Adjustment of biaxial strain in the (010) plane to reach the required volume per atom of HfNb3O8 (Immm)

This memo records a search for the biaxial strain in the (010) plane at which HfNb3O8 (Immm) has a volume per atom of 12.39 Å³, within 0.03 Å³, using PBE in VASP. Calculations can be carried out for 0, +1.2, +2.4 and +3.6 % only, and at no other setting.

A first calculation at 0 % returns 12.19 Å³.

Status: too low. Because stretching a crystal usually gives it more volume, the search moves to +1.2 %, which yields 12.41 Å³.

This satisfies the tolerance, so no further runs are needed. Total: two runs.